Searching films that contain zinc for a wanted band gap

Here is how I searched 11 films that contain zinc for a band gap of 1.85 eV, within 0.09 eV. The runs used r2SCAN in the unnamed plane-wave code, one candidate at a time. Here is the mean nearest-neighbour distance of each candidate from earlier calculations.

```
candidate           crystal structure                    film  mean nearest-neighbour distance (Å)
ZnHgSe2(100)                   Pna2_1                   7.2 Å                                2.443
Mg2ZnCdSe4(100)                 I-42m                  14.8 Å                                2.460
Mg2ZnSi2(001)                    P2/c                  13.3 Å                                2.564
ZnAl4As4Se(11-20)                 R3m                   6.0 Å                                2.410
Zn2CdHg2Te5(010)                 Imm2                   6.7 Å                                2.706
Zn4CdTeSe4(11-20)                 R3m                   6.1 Å                                2.453
MnZn2CdO4(110)                      –  9 Å, Mn at the surface                                2.113
Na2HfZnO4(010)                   C2/m                   6.3 Å                                2.062
Zn3Ru(100)                     I4/mmm                   9.3 Å                                2.563
Zn2Cu2AgAuPt2(110)                  –  9 Å, Au at the surface                                2.596
ZnAlInO4(11-20)                   R3m                   6.6 Å                                1.896
```

The choice follows a trend seen for films that contain zinc: where the mean nearest-neighbour distance is larger, the band gap is mostly smaller.

I started with Zn4CdTeSe4(11-20), which gave 2.21 eV. That is too high, so I picked a crystal with a larger mean nearest-neighbour distance: Zn3Ru(100), at 2.563 Å. It gave 0.00 eV. A linear estimate from the last two results points to a mean nearest-neighbour distance near 2.471 Å. The closest remaining candidate is Mg2ZnCdSe4(100) (2.460 Å). The result was 0.88 eV. I stopped the search after three runs. We were aiming at 1.85 eV, and the crystal did not turn up. From the results and the search rule, its mean nearest-neighbour distance should be between 2.453 Å and 2.460 Å. There is no untried candidate in that range. The nearest result was for Zn4CdTeSe4(11-20), at 2.21 eV.